### CoNi6PtSi8 (Pm) and the pressure needed for a target lattice parameter a

We look for the pressure that brings the lattice parameter a of CoNi6PtSi8 (Pm) to 5.056 Å, within 0.004 Å, using PBEsol calculations in the unnamed plane-wave code. Each candidate setting must come from this list: 0, 2.5, 5 and 10 GPa.

At 0 GPa, the calculation returns 5.132 Å. The current value is too high. It is known that pressure usually shortens the lattice parameters, so the search shifts to 2.5 GPa and finds 5.111 Å. Fitting a straight line to the last two runs, we expect the target at about 9.0 GPa. The run at 10 GPa, the nearest setting, returns 5.054 Å. That is within the tolerance, so the search stops here.

Every run mentioned so far appears in the table below, listed in the order it took place.

\begin{tabular}{lr}
\hline
pressure (GPa) & a (Å) \\
\hline
0 & 5.132 \\
2.5 & 5.111 \\
10 & 5.054 \\
\hline
\end{tabular}